At which share of O replaced by N does the maximum gap near the Fermi level of Si3GeO8 (C2/m) come to 2.820 eV? The tolerance is 0.020 eV. To answer this, I ran PBE+D3(BJ) calculations in GPAW with local orbitals. The structures used here come from an earlier relaxation with PBEsol. The set of possible settings is 0, 4.17, 6.25 and 12.5 %, and no others can be run.

The first calculation is at 6.25 %. The result is 2.776 eV. The first result is too low. It is not yet clear which way to go. To find out, a run at 4.17 % follows. It gives 2.830 eV. The result of 2.830 eV is within the tolerance. So the target is reached at 4.17 %. The search needed two runs. Interpolation between the runs suggests that 2.820 eV is reached exactly at about 4.56 %.